Calculations with r2SCAN in VASP 6.6.1 are made, candidate by candidate, to find which of 11 crystals of four elements reaches an effective electron mass of 0.353 mₑ within 0.030 mₑ.

For each candidate, the band gap has been obtained in earlier calculations. The values are as follows.

| candidate | structure | band gap (eV) |
|---|---|---|
| ZrHfGe2O8 | I-4 | 4.7 |
| Ba4SnPbO8 | Cmmm | 2.3 |
| BeAg2SiS4 | P1 | 2.2 |
| La3YZr4O14 | R-3m | 4.2 |
| Zn3CdTe3Se | R3m | 1.4 |
| ScZn4InO7 | P6_3/mmc | 1.8 |
| ZrHfSi2O8 | Imm2 | 3.6 |
| Sc2AlInO6 | Cm | 4.2 |
| Cs2Pb2Br3Cl3 | Fmmm | 2.1 |
| MgCd5SeS5 | Cm | 1.7 |
| LaZnPO | R-3m | 1.5 |

Earlier results for crystals of four elements show that those with a larger band gap mostly have a larger effective electron mass. For crystals of four elements, this is used to guide the choice. Calculation of the first candidate, MgCd5SeS5, yields 0.173 mₑ. A larger band gap is sought because the last value is too low. The candidate Ba4SnPbO8 (2.3 eV) is taken and gives 0.475 mₑ. By linear estimate, the target corresponds to a band gap of about 2.1 eV. The next candidate is therefore Cs2Pb2Br3Cl3, whose band gap is 2.1 eV. It gives 0.232 mₑ. A straight-line estimate through the last two results gives a band gap of about 2.2 eV. The nearest remaining candidate, BeAg2SiS4 at 2.2 eV, yields 0.358 mₑ. The crystal sought is thereby found, and no further candidates are examined.